## LaScAl2O6 (P-3m1): search over biaxial strain in the (10-10) plane for a target band gap

Question for this entry: at which biaxial strain in the (10-10) plane does the band gap of LaScAl2O6 (P-3m1) come to 5.751 eV (within 0.005 eV)? I answer it with PBE0 runs in VASP. The crystal structures had been relaxed with PBE before these calculations. My runs have to be done at one of -0.5, 0, +0.5 and +1 %.

The first run, at 0 %, gives 5.832 eV.
Too high. With a single point I cannot tell the direction, so I tried +1 % as well and got 5.750 eV.
That matches 5.751 eV within tolerance. Done.
Between the runs, an interpolation puts exactly 5.751 eV at about +0.988 %.